Sought is the crystal among 10 crystals that contain antimony with a mean nearest-neighbour distance of 2.4401 Å, within 0.0200 Å. The mean nearest-neighbour distance is calculated one candidate at a time with GFN1-xTB in tblite 0.8.0. Known values of the mean atomic mass for all candidates are as follows.

```
candidate     structure  mean atomic mass (u)
AlGa4SbAs4        I-4m2                    73
B5SbP6             Amm2                    30
Ga4SbP3            Amm2                    62
Al4Ga2SbAs5        P3m1                    62
In8SbAs2P5          R3m                    84
AlGa4SbAs2P2         Cm                    64
Ga4SbAs3           Amm2                    78
B3SbP4            P-4m2                    35
Ga4SbAsP2          Pmm2                    67
Al8SbAsP6           R3m                    37
```

Earlier results for crystals that contain antimony show that those with a higher mean atomic mass mostly have a larger mean nearest-neighbour distance. This is used to guide the choice of candidates.

1. For B5SbP6, the first candidate, the mean nearest-neighbour distance comes out as 1.9235 Å.
2. Too low. A higher mean atomic mass is chosen next, that of AlGa4SbAs4 (73 u), which yields 2.4945 Å.
3. A straight line through the last two points meets the target at a mean atomic mass of about 69 u. The nearest remaining crystal is Ga4SbAsP2 (67 u), which gives 2.4792 Å.
4. Since the value is too high, AlGa4SbAs2P2 is calculated next for its lower mean atomic mass of 64 u. The result is 2.4445 Å.

The search among the crystals ends here, since this one fulfils the condition.